# Candidates for a given heat capacity at 300 K from crystals of space group P4/mmm

This search covers 9 crystals of space group P4/mmm. The target is a heat capacity at 300 K of 21.7 J/(K·mol of atoms), within 0.1 J/(K·mol of atoms). PBEsol calculations in Quantum ESPRESSO are run for one candidate at a time.

The candidates and their mean nearest-neighbour distances, known from earlier calculations, are shown in the table below.

| candidate | mean nearest-neighbour distance (Å) |
|---|---|
| Al2CuIr | 2.565 |
| Al2RhIr | 2.582 |
| Ca2TeS | 3.000 |
| ZrInN2 | 2.297 |
| VRh | 2.630 |
| AgAu | 2.850 |
| TiAlN2 | 2.062 |
| Ba2TeS | 3.340 |
| Sr2TeS | 3.162 |

Earlier results for crystals of space group P4/mmm show that those with a larger mean nearest-neighbour distance mostly have a higher heat capacity at 300 K. This trend guides the choice of candidates.

We start with Al2CuIr. The calculation gives 23.3 J/(K·mol of atoms).

This is too high. A crystal with a smaller mean nearest-neighbour distance is next: ZrInN2, with 2.297 Å. It gives 21.7 J/(K·mol of atoms).

This is the crystal that was looked for. No further candidates need to be checked.